The aim was to find, among 13 crystals that contain oxygen, a crystal whose maximum zone-centre phonon frequency without LO shift equals 858.43 cm⁻¹ to within 20.00 cm⁻¹. Each candidate was calculated in turn using MACE-MPA-0 in MACE. For reference, the previously calculated mean nearest-neighbour distance of each candidate is given in the table.

```json
[
  {"candidate": "Cu2SnO4 (spinel)", "mean nearest-neighbour distance (Å)": 2.0411},
  {"candidate": "Lu8Te3SO8 (P4/mmm)", "mean nearest-neighbour distance (Å)": 2.3875},
  {"candidate": "La2Y2Al2O9 (P3m1)", "mean nearest-neighbour distance (Å)": 2.1568},
  {"candidate": "MgZn4O5 (I-4m2)", "mean nearest-neighbour distance (Å)": 2.0002},
  {"candidate": "TaSbO4 (Cmmm)", "mean nearest-neighbour distance (Å)": 2.0533},
  {"candidate": "Zr2SnPbO6 (P4/mmm)", "mean nearest-neighbour distance (Å)": 2.2693},
  {"candidate": "ZrSn2Pb3O9 (P4/mmm)", "mean nearest-neighbour distance (Å)": 2.2366},
  {"candidate": "TiNbVO6 (Cm)", "mean nearest-neighbour distance (Å)": 1.9648},
  {"candidate": "MgSi2SnO7 (C2)", "mean nearest-neighbour distance (Å)": 1.7162},
  {"candidate": "YTlO3 (R32)", "mean nearest-neighbour distance (Å)": 2.2453},
  {"candidate": "SrCaNb2O6 (I-42m)", "mean nearest-neighbour distance (Å)": 2.1504},
  {"candidate": "HfGeO4 (F-43m)", "mean nearest-neighbour distance (Å)": 1.7788},
  {"candidate": "ZrSi2GeO8 (I-4)", "mean nearest-neighbour distance (Å)": 1.7263}
]
```

Among crystals that contain oxygen, earlier results show that a larger mean nearest-neighbour distance generally goes with a lower maximum zone-centre phonon frequency without LO shift. This trend guided the choice of candidates. The search started with YTlO3, yielding 524.88 cm⁻¹. Since the value was too low, HfGeO4 was calculated next, its mean nearest-neighbour distance of 1.7788 Å being smaller. The result was 913.58 cm⁻¹. The result lies above the target. The next candidate, TiNbVO6, has a larger mean nearest-neighbour distance (1.9648 Å) and gave 729.94 cm⁻¹. On the basis of the results obtained so far and the rule that guided the search, the sought crystal should have a mean nearest-neighbour distance between 1.7788 Å and 1.9648 Å. None of the untried candidates falls within this range. The closest value found was that of HfGeO4, at 913.58 cm⁻¹.